**Finding the biaxial strain in the (001) plane that gives MnFe2CoB2 (Cm) a target strain normal to the plane**

The goal is a strain normal to the plane of 0.56 %, within 0.10 %, for MnFe2CoB2 (Cm), and the setting we vary is the biaxial strain in the (001) plane. All runs use PBE in VASP 6.6.1. Because runs can only be done at -1.6, -0.8, +0.8 and +1.6 %, the question has to be settled at one of these settings.

A first run at +1.6 % comes out at -1.04 %. Our current value is too low. Physics points the way here: a crystal that is stretched in a plane usually gets thinner across it. Following that, we moved to +0.8 % and obtained -0.53 %. The linear estimate from the last two runs is about -0.91 %. The closest setting we can use is -0.8 %, which yields 0.56 %. That is close enough to the target of 0.56 %, and no further runs are needed.